The aim is to find the strain along [001] under uniaxial stress that brings the uniaxial stress of La4NiO8 (Cmmm) to 0.699 GPa, with a tolerance of 0.100 GPa. Runs were done with PBEsol in VASP. Runs can only be performed at the following settings: -1, -0.5, +0.5 and +1 %.

The first run, at -0.5 %, gives -0.705 GPa. The value so far is too low. Since more stretching needs more tensile stress, the next run uses +0.5 %, which gives 0.681 GPa. This falls within the tolerance, so the search is complete after two runs.